We seek the biaxial strain in the (0001) plane for which the calculated mean nearest-neighbour distance of Hf6NiSb2 (P-62m) equals 2.8090 Å within 0.0006 Å. All runs use PET-OMat-S in UPET 0.3.1. Only the settings -1, -0.5, 0, +0.5 and +1 % can be computed.

At 0 %, the starting point, the result is 2.8024 Å.

The value so far is too low. Since stretching a crystal usually moves its atoms apart, the next setting is +0.5 %, which gives 2.8054 Å.

A straight line through the last two points puts the target near +1.10 %. We run at +1 %, the nearest available setting, and obtain 2.8094 Å.

The target is reached within the tolerance after three runs, and the search ends here.